## Finding the strain along [0001] under uniaxial stress at which LiHf2InO6 (R3) reaches a target minimum direct gap

Find the strain along [0001] under uniaxial stress at which LiHf2InO6 (R3) has a minimum direct gap of 6.63 eV, within 0.01 eV. The runs use PBE0@PBE in GPAW. A separate method, PBEsol, was used to relax the structures first. Only the settings -2, -1, 0, +1 and +2 % can be used for runs.

The first run, at +2 %, gives 6.60 eV. Since the first run sat at the end of the range and came out too low, the search can move in one direction only. Step: 0 %, giving 6.66 eV. By a straight line through the last two runs, the target lies at about +1.0 %. Running +1 %, the closest available, yields 6.63 eV. This is within the tolerance, and the search stops here, after three runs.